The question is at which pressure the mean nearest-neighbour distance of LaBr3 (P6_3/m) reaches 3.091 Å, within 0.002 Å. We answer it with PET-MAD-S 1.6 calculations in UPET. For this question, the choice is limited to 0, 1, 2 and 3 GPa, since those are the only settings at which runs are possible.

At 0 GPa, the result is 3.109 Å.

At this point the result is too high. It is known that pressure usually brings the atoms closer together. Following that, the next run uses 1 GPa, and the value there is 3.100 Å.

Drawing a straight line through the last two results, the target falls at about 2.0 GPa. The nearest setting we can use is 2 GPa. It gives 3.090 Å.

That result is close enough to the target, and the search ends.